This entry seeks, among 12 crystals that contain tin, one with a density of 4.0 g/cm³, within 0.3 g/cm³. The density is calculated for one candidate at a time with PET-OMAD-S in UPET 0.3.1. Each candidate's mean atomic mass, known beforehand, is given in the following table.

```
candidate          mean atomic mass (u)
Si4Ge5Sn (I-4)                       59
Si4GeSn2C (Cm)                       54
SnPb3O8 (Immm)                       72
YAu2Sn (Heusler)                    150
K2GeSnSb2 (P3m1)                     86
Al2Sn (P6_222)                       58
ZnSnO3 (R-3)                         46
ZnAu2SnSe4 (Aem2)                   112
LiCdPtSn (F-43m)                    108
TaMoSnC (Pmm2)                      102
MgSn2PbTe4 (Cmmm)                   122
Si2Sn (Imma)                         58
```

In earlier results for crystals that contain tin, crystals whose mean atomic mass is higher mostly had a higher density. The search follows this rule within the family.

1. Starting with MgSn2PbTe4 gives 6.7 g/cm³.
2. Since the result exceeds the target, K2GeSnSb2 follows, its mean atomic mass being lower at 86 u. The result is 4.2 g/cm³.

This is the crystal the search was looking for, found after two runs.